The search covers 15 crystals that contain molybdenum, looking for a Young's modulus of 66 GPa with a tolerance of 2 GPa. Each candidate is calculated separately with MACE-MPA-0+D3(BJ) in MACE 0.3.16.

Values of the formation energy, known from earlier calculations, are given for each candidate in the table below.

\begin{tabular}{lrr}
\hline
candidate & structure & formation energy (eV/atom) \\
\hline
W2Mo2TeSe7 & Pm & -0.5889 \\
MoSnS4 & P-6m2 & -0.5345 \\
WMoTeSe3 & C2/m & -0.5292 \\
W3MoTe3Se5 & Pm & -0.4188 \\
W2MoSe2S4 & Cm & -0.8443 \\
WMoTeSe3 & P2/m & -0.5192 \\
WMoS4 & P-6m2 & -0.9724 \\
W2Mo2SeS7 & Cm & -0.9282 \\
Mo3SeS5 & Cm & -0.9451 \\
MoSeS & P-3m1 & -0.8294 \\
Mo3Te2S4 & Cm & -0.7119 \\
WMoSe4 & P-6m2 & -0.6479 \\
W3MoTe8 & Pmm2 & -0.1379 \\
W3MoTe2Se2S4 & Pm & -0.6369 \\
Mo4SeS7 & Cm & -0.9522 \\
\hline
\end{tabular}

Within crystals that contain molybdenum, those with a higher formation energy have mostly shown a lower Young's modulus in earlier results, and the selection follows this rule. The first candidate is W2MoSe2S4, with a Young's modulus of 118 GPa. The next candidate, W3MoTe3Se5, has a higher formation energy of −0.4188 eV/atom, chosen because the last result was too high. Its result is 86 GPa. Joining the last two points by a straight line gives about −0.1529 eV/atom as the formation energy for the target. Among those left, W3MoTe8 at −0.1379 eV/atom is nearest, with a result of 67 GPa. This is the crystal that matches 66 GPa, found after three runs.